To find a crystal with a surface energy of 0.9 J/m², within 0.1 J/m², candidates from a set of 10 films that contain zinc are calculated one by one. The calculations use PBE in the unnamed plane-wave code. The following table collects the mean nearest-neighbour distance of the candidates, as found in earlier calculations.

```
candidate,crystal structure,film,mean nearest-neighbour distance (Å)
ZnS(10-10),P6_3mc,6.7 Å,2.26
MnZn4Se5(11-20),R3m,8.2 Å,2.44
ZnCd2Se2S(100),I-4m2,4.2 Å,2.45
ZnNiSe2(11-20),R-3m,3.6 Å,2.33
ZnCd4Te5(100),Imm2,6.9 Å,2.75
MgZn3O4(11-20),R-3m,4.6 Å,2.03
MgZn2O3(010),Cmc2_1,17.0 Å,1.96
Zn3CdO4(11-20),P3m1,8.4 Å,1.97
MgZn2CdO4(010),Amm2,8.0 Å,1.85
Mg3ZnIn2(010),P-62m,9.9 Å,2.98
```

Within films that contain zinc, previous results show an opposite trend between the two properties: as the mean nearest-neighbour distance increases, the surface energy mostly decreases. The next candidate is chosen with this in mind.

First, ZnCd4Te5(100) is calculated. Its surface energy is 0.2 J/m².

That is below the target. The next candidate therefore has a smaller mean nearest-neighbour distance: ZnNiSe2(11-20), at 2.33 Å, which gives 0.3 J/m².

Too low, so the next choice is MgZn2O3(010), whose mean nearest-neighbour distance is smaller (1.96 Å). The result is 0.9 J/m².

This is the crystal that was looked for, found after three runs.